The question here is which of 13 films that contain cadmium has an ionisation energy of 5.85 eV, within 0.09 eV, with the ionisation energy calculated for one candidate at a time at the PBEsol level in GPAW.

The mean nearest-neighbour distance of each candidate is known from earlier calculations and is listed in the following table.

```
candidate        crystal structure    film  mean nearest-neighbour distance (Å)
Cd2PbS3(100)                  Imm2   4.2 Å                                 2.48
ZnCd2SeS2(010)                Imm2  18.2 Å                                 2.40
CdSnAsP(11-20)                 R3m   4.2 Å                                 2.50
Cd2HgSe2S(100)                Imm2   8.5 Å                                 2.54
CdPbSeS(11-20)                 R3m   8.1 Å                                 2.65
CdGeP2(110)                  I-42d  10.1 Å                                 2.36
CdTe(11-20)               wurtzite   9.2 Å                                 2.75
CdO(11-20)                wurtzite   5.5 Å                                 2.12
ZnCdHgTe3(100)                Imm2   4.5 Å                                 2.66
ZnCd2Te2Se(010)               Imm2   6.6 Å                                 2.62
CdPbSe2(11-20)                R-3m   4.2 Å                                 2.65
BaCdAsF(100)                P4/nmm   8.8 Å                                 2.60
RbYCdAs2(010)               Cmc2_1  22.5 Å                                 2.84
```

For films that contain cadmium, earlier results show that the mean nearest-neighbour distance and the ionisation energy mostly move in opposite directions, with a larger mean nearest-neighbour distance usually coinciding with a lower ionisation energy, and the search made use of this. Beginning with CdSnAsP(11-20), one obtains an ionisation energy of 5.35 eV. Too low a result leads next to CdGeP2(110), whose mean nearest-neighbour distance of 2.36 Å is smaller, and the calculation gives 5.40 eV. Because the last value is too low, CdO(11-20) is chosen next for its smaller mean nearest-neighbour distance of 2.12 Å, yielding 5.85 eV. The crystal thus satisfies the requirement, and the search concluded after three runs.